Finding the biaxial strain in the (001) plane that gives KLaSn2O6 (P4/mmm) a chosen volume per atom

The biaxial strain in the (001) plane is varied until the volume per atom of KLaSn2O6 (P4/mmm), calculated with PBE in VASP, lies within 0.01 Å³ of 13.88 Å³. The choice is limited to 0, +0.5, +1 and +1.5 %, since runs are possible only there.

At +1 %, the first run gives 14.08 Å³. So far the result is too high, and stretching a crystal usually gives it more volume. The search therefore continues with +0.5 %, giving 13.98 Å³.

Through the last two results, a straight line meets the target at about 0.00 %, so the next run is at 0 %. It gives 13.88 Å³. This is within the tolerance, so the search ends after three runs.